Search over 10 crystals of space group Pmmm that contain oxygen for a minimum direct gap of 3.304 eV, within 0.080 eV. Method: PBE. Program: CP2K. One candidate per run. Structures were relaxed with r2SCAN before these calculations. The mean atomic mass of each candidate is already known:

| candidate | mean atomic mass (u) |
|---|---|
| BaSrHfSnO6 | 61.81 |
| HfSi2GeO8 | 36.27 |
| HfTiSi2O8 | 34.21 |
| Zr3GeO8 | 39.52 |
| Sr4ZrTi3O12 | 38.86 |
| HfTiO4 | 48.39 |
| HfSiSn2O8 | 47.67 |
| ZrHfSi2O8 | 37.82 |
| SiGeSn2O8 | 38.84 |
| SrHfSnPbO6 | 68.80 |

Trend for crystals of space group Pmmm that contain oxygen: higher mean atomic mass, mostly larger minimum direct gap. Used to guide the search. First candidate: SiGeSn2O8, with 1.206 eV. This is too low. The next candidate is SrHfSnPbO6, whose mean atomic mass is higher, at 68.80 u. It gives 3.313 eV. This is the one that was looked for, with the target of 3.304 eV met.